A search among films with (111) faces that contain silver for a given density of states near the Fermi level

This search looks among 9 films with (111) faces that contain silver for one with a density of states near the Fermi level of 0.631 states/eV per atom, within 0.040 states/eV per atom. Candidates are calculated one by one with PBEsol in VASP. Earlier calculations report the mean nearest-neighbour distance for all candidates. The values are collected in the following table.

<table>
<tr><th>candidate</th><th>crystal structure</th><th>film</th><th>mean nearest-neighbour distance (Å)</th></tr>
<tr><td>Ag3Pt(111)</td><td>Cu3Au type</td><td>9.3 Å</td><td>2.796</td></tr>
<tr><td>ZnAg3(111)</td><td>Cu3Au type</td><td>9.2 Å</td><td>2.804</td></tr>
<tr><td>Nb7Ag2(111)</td><td>–</td><td>8 Å, Ag at the surface</td><td>2.695</td></tr>
<tr><td>Al3Ag(111)</td><td>Cu3Au type</td><td>4.7 Å</td><td>2.846</td></tr>
<tr><td>Ag2Au3(111)</td><td>–</td><td>12 Å, Ag at the surface</td><td>2.868</td></tr>
<tr><td>Ag(111)</td><td>fcc</td><td>9.4 Å</td><td>2.846</td></tr>
<tr><td>AgW3(111)</td><td>Cu3Au type</td><td>6.9 Å</td><td>2.728</td></tr>
<tr><td>TiAg3(111)</td><td>Cu3Au type</td><td>4.7 Å</td><td>2.691</td></tr>
<tr><td>FeAg(111)</td><td>–</td><td>9 Å, Fe at the surface</td><td>2.703</td></tr>
</table>

Among films with (111) faces that contain silver, a larger mean nearest-neighbour distance mostly goes with a lower density of states near the Fermi level. This follows from earlier results and guides the search. Nb7Ag2(111) is the first candidate. It gives 1.002 states/eV per atom. Too high. A crystal with a larger mean nearest-neighbour distance is next. AgW3(111) has 2.728 Å and gives 1.275 states/eV per atom. AgW3(111) does not follow the rule of thumb. Its result lies further from the target, which shows that the mean nearest-neighbour distance is not all that counts. The search continues. Since the value is too high, we move to a larger mean nearest-neighbour distance. The candidate is Al3Ag(111) (2.846 Å), which gives 0.650 states/eV per atom. This is the crystal we were looking for. No more candidates are needed.